The question is this. Which of 14 crystals of four elements has a maximum zone-centre phonon frequency without LO shift of 847.2 cm⁻¹, within 20.0 cm⁻¹? The maximum zone-centre phonon frequency without LO shift is calculated for one candidate at a time, with PET-MAD-S 1.6 in UPET.

The bulk modulus of each candidate is known from earlier calculations. The values are listed below.

| candidate | bulk modulus (GPa) |
|---|---|
| Y3Sc3AlN7 (Cm) | 161.0 |
| SiGe2SnO8 (Cmm2) | 242.8 |
| Lu6ZnSnC2 (P4/mmm) | 97.3 |
| Mg2Zn3Se2S3 (R3m) | 61.5 |
| Sc2AgGeN4 (P-6m2) | 150.8 |
| Al4SbAs2P (P3m1) | 65.8 |
| Cd8Te3Se3S2 (Pm) | 45.3 |
| Rb2LiRhF6 (P-3m1) | 29.7 |
| La2CuPdSb4 (P-4m2) | 63.8 |
| Ca4AsPI2 (C2/m) | 34.1 |
| YSc2Al2N5 (R-3m) | 203.0 |
| TaV2Si3C6 (P3m1) | 209.8 |
| Zr2Nb2C3N (R-3m) | 235.6 |
| Cs4TiSnCl12 (P4/mmm) | 11.3 |

We draw on earlier results for crystals of four elements. In these, a higher bulk modulus usually comes with a higher maximum zone-centre phonon frequency without LO shift. The search is guided accordingly. The starting candidate is La2CuPdSb4. The value obtained is 170.3 cm⁻¹. The result lies below the target. We therefore turn to a crystal with a higher bulk modulus: SiGe2SnO8, at 242.8 GPa. Its value is 861.9 cm⁻¹. This is the crystal we were looking for.